This section looks for the biaxial strain in the (010) plane that gives HfTi5N6 (C2/m) a mean nearest-neighbour distance of 2.097 Å, allowing a tolerance of 0.002 Å. The calculations were carried out with PET-MAD-S 1.6 in UPET. For this part of the report, the only settings that could be modelled were -0.8, 0, +0.8 and +1.6 %.

I started at +0.8 %, which gives 2.119 Å. It is known that stretching a crystal usually moves its atoms apart. As the result up to this point was too high, this pointed towards 0 %, which gave 2.109 Å. A linear estimate based on the last two runs gives about -0.96 %. The nearest available setting is -0.8 %, and there the result is 2.097 Å. Since this is within the tolerance, the search stopped at this point, having taken three runs.